For HfO2 (Pca2_1), the mean nearest-neighbour distance depends on the pressure. The search seeks a mean nearest-neighbour distance of 2.0530 Å, within 0.0010 Å. The calculations use MACE with MACE-MPA-0. Calculations are available only at 0, 2.5, 5, 7.5 and 10 GPa.

The first run is made at 0 GPa. The result is 2.0753 Å. So far the value was too high. The search moved to 5 GPa because pressure usually brings the atoms closer together. This run gave 2.0644 Å. The last two runs define a straight line. It meets the target at about 10.2 GPa. The next run is at 10 GPa, the nearest setting. The result is 2.0534 Å. This is close enough to the target. The search took three runs in all.